The question is which share of P replaced by N brings the lattice parameter c of Ga4AsP3 (Pmm2) to 5.548 Å, within 0.040 Å. Calculations with PBE in VASP 6.6.1 answer it. The available settings are limited to 0, 33.3, 66.7 and 100 %.

Starting at 66.7 %, the calculation gives 5.094 Å. The result falls short of the target, but one point does not fix the direction. Second run at 100 %: 4.823 Å.

A straight line through the last two runs reaches the target at about 11 %. The nearest available setting, 0 %, gives 5.565 Å. The target was 5.548 Å. This result is within tolerance, and the search stops here.